To find at which pressure the lattice parameter c of W4Si7Ge (Amm2) comes to 7.8101 Å, within 0.0040 Å, we ran calculations with r2SCAN in the unnamed code. Only the settings 0, 2, 4 and 8 GPa can be used for the calculations.

Starting at 0 GPa, the calculation gives 7.8488 Å. The value so far is too high. Since pressure usually shortens the lattice parameters, the next run moves to 4 GPa, which gives 7.8117 Å. That is within the accepted range of the target, so the search finishes here.